# Screening films with (11-20) faces for a target ionisation energy

Which of 12 films with (11-20) faces has an ionisation energy of 5.57 eV (tolerance 0.06 eV)? Candidates are evaluated sequentially with PBEsol+D3 in SIESTA 5.4.2. Geometries were taken from a preceding PBE relaxation. Previously calculated band gaps for all candidates are as follows.

| candidate | crystal structure | film | band gap (eV) |
|---|---|---|---|
| AlIn2P3(11-20) | P3m1 | 8.2 Å | 1.424 |
| AlGaO3(11-20) | R3c | 7.4 Å | 2.088 |
| MgCd2SeS2(11-20) | P3m1 | 8.4 Å | 2.084 |
| AlIn2As2P(11-20) | P3m1 | 4.2 Å | 1.847 |
| MgZn3Se2S2(11-20) | P3m1 | 10.0 Å | 2.378 |
| Al2InSb3(11-20) | P3m1 | 4.5 Å | 1.400 |
| InCuO2(11-20) | P6_3/mmc | 5.0 Å | 0.264 |
| MgCd4Se5(11-20) | R3m | 8.7 Å | 1.657 |
| GaAlSb2(11-20) | R3m | 8.8 Å | 0.744 |
| Cd3Hg2SeS4(11-20) | R3m | 6.4 Å | 1.511 |
| MgZnO2(11-20) | P3m1 | 8.2 Å | 2.125 |
| InAlN2(11-20) | R3m | 8.3 Å | 0.765 |

Earlier results for films with (11-20) faces show that a larger band gap mostly accompanies a higher ionisation energy. This trend guides the choice of candidates. The first candidate, MgCd4Se5(11-20), gives an ionisation energy of 5.82 eV. Since the result is too high, the next candidate has a smaller band gap. AlIn2P3(11-20), with 1.424 eV, gives 5.37 eV. The last two points, taken as linear, give a band gap of about 1.528 eV for the target. The nearest remaining candidate, Cd3Hg2SeS4(11-20) with 1.511 eV, gives 5.59 eV. This is the crystal that was sought, and the search ends.